### Finding a target elastic constant C12 among crystals of the CsCl type

The task was to find a crystal with an elastic constant C12 of 157 GPa, within 5 GPa, among 14 crystals of the CsCl type. Calculations used PW91 in SIESTA, one crystal after another. Earlier work had computed the volume per atom for all candidates. The values follow.

```
candidate  volume per atom (Å³)
LiMg                     20.268
CuPd                     13.704
ZrCu                     17.265
MgAg                     18.363
AlIr                     13.809
ZnAg                     15.831
MgAu                     17.830
LiHg                     17.335
TiAu                     17.472
LaAg                     27.298
MnZn                     13.336
LiAg                     15.688
FePd                     14.220
FeCo                     11.594
```

The choice followed earlier results for crystals of the CsCl type. In these, the elastic constant C12 was mostly lower where the volume per atom was larger. A first calculation on LiMg gave an elastic constant C12 of 23 GPa. The result was below the target. We chose FeCo, whose volume per atom was smaller at 11.594 Å³. It gave 158 GPa. That result lay within the tolerance. This was the crystal looked for, found after two runs.